The pressure required for a set lattice parameter c in AgPN2 (I-42d)

We seek the pressure at which AgPN2 (I-42d) has a lattice parameter c of 7.26 Å, to within 0.01 Å. The lattice parameter c is calculated with PET-OMAD-S using UPET. Consider only 0, 4, 8, 12 and 16 GPa, since runs at any other setting are not possible here.

The run at 4 GPa returns 7.41 Å.

With the value too high, the next setting is chosen on the side indicated by the fact that pressure usually shortens the lattice parameters. This is 8 GPa, and the result is 7.36 Å.

Drawing a straight line through the last two results puts the target near 16.0 GPa. The closest setting available is 16 GPa. It gives 7.27 Å.

Since this agrees with the target 7.26 Å within the tolerance, the search stops here.